Calculations with PET-OMat-S in UPET, done one candidate at a time, are used to find which of 15 crystals that contain aluminium has a bulk modulus of 57.2 GPa within 5.0 GPa.

Known values of the formation energy from earlier calculations are collected for all candidates here.

```
candidate	structure	formation energy (eV/atom)
Al2In3P5	R3m	-0.36
Zn2Al3Ni5	P4/mmm	-0.49
Al4GaInN6	Cm	-1.00
Al4InSb5	Imm2	-0.13
AlFeCo2	Cmmm	-0.34
Sc5Al3N8	C2/m	-1.62
Al4Co2RhRu	Pmm2	-0.74
Al4Co2AgRu	I4/mmm	-0.46
Al3GaNi4	P4/mmm	-0.58
Ta3NbAl8	P3m1	-0.22
Al3As2P	Cm	-0.52
Al4In2As3P3	Cm	-0.42
Al4Sb2AsP	Fmm2	-0.32
Al4NiCu2Pt	Pmm2	-0.50
Al6Sb3AsP2	Cm	-0.30
```

Earlier results for crystals that contain aluminium show that those with a higher formation energy mostly have a lower bulk modulus. This guides the choice among the candidates.

1. Al2In3P5 comes first. Its bulk modulus is 67.1 GPa.
2. With the result too high, Al6Sb3AsP2 is chosen for its higher formation energy of -0.30 eV/atom. It returns 58.4 GPa.

This is the crystal the search was looking for, found after two runs.